## A screen of crystals of space group Pm-3m by shear modulus

To find a crystal with a shear modulus of 112.79 GPa, within 3.00 GPa, candidates from a set of 9 crystals of space group Pm-3m are calculated one by one. The calculations use r2SCAN in the unnamed code.

The table below lists the mean nearest-neighbour distance of each candidate, taken from earlier calculations.

```
candidate  mean nearest-neighbour distance (Å)
ScIn3N4                                   2.31
NbV3C4                                    2.13
Y3CdN                                     2.61
Sr4TeS3                                   3.12
Yb4Se3S                                   2.88
Pb4Se3S                                   3.07
YB6                                       1.82
La3InN                                    2.78
Ca3GeAs                                   2.96
```

Within crystals of space group Pm-3m, previous results show an opposite trend between the two properties: as the mean nearest-neighbour distance increases, the shear modulus mostly decreases. The next candidate is chosen with this in mind.

The search begins with Y3CdN, which gives 64.91 GPa. Too low, so the next choice is ScIn3N4, whose mean nearest-neighbour distance is smaller (2.31 Å). The result is 114.71 GPa. The search stops here, since this crystal is the one that was looked for.